Take 12 crystals of three elements. We look for an effective hole mass of 1.53 mₑ, with a tolerance of 0.06 mₑ. We calculate one crystal after another with r2SCAN+rVV10 in the unnamed plane-wave code. One point on the geometry. The structures come from an earlier relaxation with rVV10. Earlier calculations already give the band gap for each candidate. The table shows them.

```
candidate,structure,band gap (eV)
Bi4Se3S3,Pm,1.335
CdNiCl4,C2/m,2.478
WMo3O12,Pm,1.703
Sn2SeS,Amm2,0.637
Pb2SeS,Amm2,1.078
MnSbS3,R-3,0.324
Cr3WO12,Pm,1.325
MnZnCl4,C2/m,2.867
ZnSiSe3,Cm,0.679
Ge3Sn5O8,Cm,1.915
ZnGeO2,Pmma,0.321
GePbO2,P4/nmm,1.491
```

We can lean on earlier results for crystals of three elements. In those, the effective hole mass is mostly larger where the band gap is larger. So we pick candidates with that in mind.

We calculate ZnGeO2 first and get 0.94 mₑ. The value is below the target. Next comes a crystal with a larger band gap: Pb2SeS, at 1.078 eV. Its result is 0.24 mₑ. The rule of thumb fails for Pb2SeS. Its result is further from the target. The band gap is only part of the picture. We fell short. So we pick CdNiCl4, which has a larger band gap of 2.478 eV. The result is 1.38 mₑ. Use the last two results for a linear estimate. It gives a band gap near 2.662 eV. The best match left is MnZnCl4, at 2.867 eV, which gives 1.50 mₑ. That is close enough to the target. This crystal is the one, and it took four runs to find.